Which of 17 crystals of space group Pmm2 has a mean nearest-neighbour distance of 2.558 Å, within 0.040 Å? We calculate mean nearest-neighbour distance for one candidate at a time, at the rev-vdW-DF2 level with VASP.

The mean atomic mass of each candidate is already known and listed below.

```
candidate  mean atomic mass (u)
GeSn4C3                    72.9
Cr4S3I4O                   69.0
ReWMo2Se8                  99.5
AlGaSbP                    62.4
B5Sb3N8                    33.2
MnFeTeSe                   79.3
GaB3As2N2                  35.0
TaWMo2Se8                  99.0
AlBAs2                     46.9
TiPbTeO2                   82.9
Zn4Se3S                    66.3
FeAsSO2                    39.0
Mg2CdSnO4                  43.0
CaGeCS                     39.2
TiSiSe2                    58.5
TiPbSeO2                   73.2
TiSiSnC                    51.7
```

Among crystals of space group Pmm2, a higher mean atomic mass has mostly gone with a larger mean nearest-neighbour distance in earlier results. The choice of candidates follows this trend. We begin with TiPbSeO2, obtaining 2.162 Å. Next is ReWMo2Se8, whose mean atomic mass of 99.5 u is higher. Its result is 2.532 Å. This identifies the crystal sought, which concludes the search.